We are given 12 crystals of space group Cmm2. We look for one whose maximum zone-centre phonon frequency without LO shift equals 217.80 cm⁻¹ to within 20.00 cm⁻¹. Each candidate is calculated separately with SevenNet-l3i5 in SevenNet 0.13.0. The mean atomic mass of each candidate is already known. It is listed below.

| candidate | mean atomic mass (u) |
|---|---|
| MnFe2PdB2 | 49 |
| SiGePb2O8 | 54 |
| Nb2WMo3 | 110 |
| Si2Ge3Sn2C | 65 |
| MnFe2PtB2 | 64 |
| MnFe2NiB2 | 41 |
| W2SiGeO8 | 50 |
| Ba2SrZr3O9 | 52 |
| MnFe2Co8Ni | 58 |
| SiGeSn2O8 | 39 |
| TiTaWMo | 127 |
| Zr2SiGeO8 | 34 |

Earlier results give us a guide for crystals of space group Cmm2. In them, the mean atomic mass and the maximum zone-centre phonon frequency without LO shift mostly move in opposite directions. So a higher mean atomic mass points to a lower maximum zone-centre phonon frequency without LO shift.

The first candidate is MnFe2PdB2. Its maximum zone-centre phonon frequency without LO shift comes out as 550.97 cm⁻¹. Too high. Next comes Nb2WMo3, with a higher mean atomic mass of 110 u. It yields 220.93 cm⁻¹. This lies within the tolerance. The search therefore stops at this crystal.